Setting the minimum direct gap of SrTe (rock salt) by means of biaxial strain in the (001) plane

Runs with G0W0@PBE in ABINIT are used to find the biaxial strain in the (001) plane at which SrTe (rock salt) reaches a minimum direct gap of 3.56 eV. A deviation of up to 0.01 eV is accepted. The crystal structures had been relaxed with PBEsol before these calculations. Calculations are available only at -0.8, 0, +0.8 and +1.6 %.

A first calculation at +0.8 % yields 3.62 eV.

This value is too high. One run does not show which way to go. A second run is therefore made at 0 %. It gives 3.60 eV.

The value moved toward the target but did not reach it. A run further on, at -0.8 %, gives 3.54 eV.

Between -0.8 % and 0 % there is no further setting. Their results enclose the target of 3.56 eV. Neither lies within the tolerance. -0.8 % is closest, with 3.54 eV. The target would be reached at about -0.53 % on a straight line.